At what biaxial strain in the (001) plane does the mean nearest-neighbour distance of Cs2RbAsBr6 (Fm-3m) reach 3.010 Å, within 0.001 Å? This is determined by calculations with r2SCAN in VASP 6.6.1. The available settings are limited to 0, +0.5, +1 and +1.5 %, and no runs can be made at other values.

The first run, at 0 %, gives 3.003 Å.

As stretching a crystal usually moves its atoms apart, and the present result is too low, the setting +0.5 % lies on the appropriate side. Its run gives 3.006 Å.

From a straight line through the last two points, about +1.17 % is expected to meet the target. The nearest setting is +1 %, and it gives 3.010 Å.

This value meets the tolerance, and no further runs are needed.

A summary of the runs, in the sequence in which they were made, is given below.

```
strain (%),mean nearest-neighbour distance (Å)
0,3.003
0.5,3.006
1,3.010
```